**Searching among crystals that contain germanium for a chosen maximum zone-centre phonon frequency without LO shift**

Here we search among 11 crystals that contain germanium for a crystal with a maximum zone-centre phonon frequency without LO shift of 291.81 cm⁻¹, give or take 20.00 cm⁻¹. Each candidate is calculated separately with MACE-MPA-0 in MACE.

Before calculating anything, we collect the known mean atomic mass of every candidate in a table.

<table>
<tr><th>candidate</th><th>structure</th><th>mean atomic mass (u)</th></tr>
<tr><td>Si9Ge</td><td>I-4</td><td>33</td></tr>
<tr><td>Si2GeS6</td><td>C222</td><td>36</td></tr>
<tr><td>BaSrHfGeO6</td><td>F-43m</td><td>57</td></tr>
<tr><td>VIrRuGe</td><td>P4mm</td><td>104</td></tr>
<tr><td>NiRuGe4</td><td>R-3m</td><td>75</td></tr>
<tr><td>Zr6HfGeO16</td><td>C2</td><td>44</td></tr>
<tr><td>W2MoSi4Ge2</td><td>Cm</td><td>80</td></tr>
<tr><td>Ge2CSO</td><td>Cc</td><td>41</td></tr>
<tr><td>CaSiGe</td><td>R3m</td><td>47</td></tr>
<tr><td>Ge3Sn</td><td>Cmmm</td><td>84</td></tr>
<tr><td>SrGeCO</td><td>P3m1</td><td>47</td></tr>
</table>

We can let earlier results guide the search. Among crystals that contain germanium, those with a higher mean atomic mass have mostly shown a lower maximum zone-centre phonon frequency without LO shift.

A first calculation for Si9Ge gives 414.48 cm⁻¹. To bring the value down toward the target, we pick a crystal with a higher mean atomic mass, namely CaSiGe with 47 u. It yields 285.61 cm⁻¹. With this result we have found the crystal we were after, and no further calculations are needed. In total, the search for 291.81 cm⁻¹ took two runs.